**Biaxial strain in the (010) plane as a means to set the volume per atom of Al5InAs4P2 (Pmm2)**

The aim here is to find the biaxial strain in the (010) plane that gives Al5InAs4P2 (Pmm2) a volume per atom of 23.9 Å³, within 0.1 Å³. All runs use PET-OMat-S, in UPET 0.3.1. Runs are available only at -2.4, -1.2, 0, +1.2 and +2.4 %.

The search starts at 0 %. This gives 23.5 Å³.

So far the value is too low. It is known that stretching a crystal usually gives it more volume. The search therefore moves to +1.2 %, which gives 23.9 Å³. This meets the target of 23.9 Å³ within the tolerance. The search is complete.